# Locating a desired Debye temperature among crystals of space group R32 that contain oxygen

The question here is which of 12 crystals of space group R32 that contain oxygen has a Debye temperature of 727 K, within 20 K. I calculated the Debye temperature for one candidate at a time with PBE in VASP 6.6.1.

For each candidate, the volume per atom was already available from earlier calculations. These values are as follows.

| candidate | volume per atom (Å³) |
|---|---|
| ScInO3 | 12.65 |
| MgSiO3 | 8.92 |
| AlGaO3 | 9.42 |
| SiO2 | 16.40 |
| BaSc2B2O7 | 18.08 |
| AlIn2BO6 | 11.74 |
| YAlO3 | 11.64 |
| GeO2 | 19.41 |
| AlInO3 | 10.91 |
| ScAlO3 | 10.34 |
| ScGaO3 | 11.06 |
| LiMgOs2O6 | 10.48 |

Earlier results for crystals of space group R32 that contain oxygen show that those with a larger volume per atom mostly have a lower Debye temperature, and I used this to guide the choice.

I began with YAlO3, which gave 584 K. To bring the value up, I chose MgSiO3, whose volume per atom is smaller at 8.92 Å³. Its result was 907 K. I estimated the required volume per atom at about 10.44 Å³ with a straight line through the last two points. LiMgOs2O6, at 10.48 Å³, was the closest match left and gave 457 K. A straight line through the last two results put the target at a volume per atom of about 9.54 Å³. Of the remaining candidates, AlGaO3 came nearest (9.42 Å³) and gave 732 K. That places the crystal within the tolerance, and the search among the candidates ended there.